For Bi4AsTe4Br (C2/m), the share of Te replaced by Se is sought at which the lattice parameter a comes to 19.5220 Å within 0.0400 Å. The runs use PBEsol+D3(BJ) in SIESTA 5.4.2. Calculations are available only at the following settings: 0, 25, 50, 75 and 100 %.

The run at 75 % comes first and gives 18.9336 Å.

This is too low, and one run does not show which way to go. A second run at 50 % gives 19.2250 Å.

A linear estimate from the last two runs points to about 25 %. The closest setting available is 25 %, which gives 19.3393 Å.

Moving further in the same direction, the run at 0 % gives 19.5021 Å.

The result meets the target of 19.5220 Å within the tolerance, so no further run is needed. The search took four runs.